# A crystal with a set minimum direct gap, sought among crystals that contain zirconium

We look among 14 crystals that contain zirconium for one with a minimum direct gap of 1.568 eV, within 0.200 eV. The candidates are calculated one after the other with HSE06@PBE, using GPAW. The geometries were not relaxed with the method used here but beforehand with PBEsol. For each candidate we already know the mean atomic mass, as listed below.

| candidate | mean atomic mass (u) |
|---|---|
| Zr3GeO8 (P-43m) | 40 |
| BaSrZr2O6 (Fm-3m) | 50 |
| ZrSi3O8 (Fmm2) | 25 |
| ZrSi2GeO8 (Imm2) | 29 |
| ZrSiGe2O8 (C2) | 33 |
| BaNaZrNbO6 (F-43m) | 44 |
| ZrHfSe4 (P4/nbm) | 98 |
| ZrZn2GeO6 (R3) | 39 |
| Zr2InAuO6 (Pmm2) | 59 |
| Zr3HfO8 (Cmmm) | 48 |
| Zr2HfSiO8 (C2/m) | 43 |
| ZrSiO4 (P-3m1) | 31 |
| ZrPbSeO2 (P4/mmm) | 82 |
| ZrHfO4 (I-4m2) | 56 |

Earlier results for crystals that contain zirconium show that those with a higher mean atomic mass mostly have a smaller minimum direct gap. This guides the choice of the next candidate. First, ZrHfSe4 is calculated, giving 1.235 eV. That is too low, so the next candidate is a crystal with a lower mean atomic mass: ZrPbSeO2, whose mean atomic mass is 82 u. It gives 1.464 eV. This crystal is therefore the one we were looking for, and no further candidates need checking.